Using MACE with MACE-MPA-0, we calculate the defect formation energy of 9 point defects in crystals that contain titanium, one at a time, until one reaches 5.2 eV within 0.2 eV. From earlier calculations, the candidates have the following values of outward shift of the neighbours.

| candidate | crystal structure | defect | mean outward shift of neighbours (Å) |
|---|---|---|---|
| Mg2TiSiO6 | R3 | Mg-on-Ti antisite, cell of 40 atoms | 0.081 |
| ZrTiN2 | R-3m | Zr vacancy, cell of 31 atoms | 0.048 |
| ZrHf2TiO8 | Pm | Hf vacancy (site 1 of 2), cell of 23 atoms | 0.271 |
| Ti2Al5 | R-3m | Al-on-Ti antisite, cell of 28 atoms | -0.009 |
| Hf3Ti3C2N4 | Cm | Hf vacancy (next to 3 C and 3 N), cell of 35 atoms | 0.053 |
| Ti3CN2 | P-3m1 | C-on-N antisite, cell of 24 atoms | -0.017 |
| Ti3NbO8 | P2/m | O vacancy (site 2 of 4), cell of 23 atoms | 0.242 |
| Zr2Ti3N5 | C2/m | Zr-on-Ti antisite (site 1 of 2), cell of 30 atoms | 0.069 |
| HfTi3CN3 | R3m | Hf vacancy, cell of 31 atoms | 0.055 |

In earlier results for point defects in crystals that contain titanium, candidates with a larger outward shift of the neighbours were mostly those with a higher defect formation energy. This informs which one we try next. We start with the Zr-on-Ti antisite in Zr2Ti3N5, which gives 0.2 eV. The result is below the target. Next is the O vacancy in Ti3NbO8, with a larger outward shift of the neighbours of 0.242 Å, giving 5.1 eV. The search ends here, since this crystal is the one that matches 5.2 eV.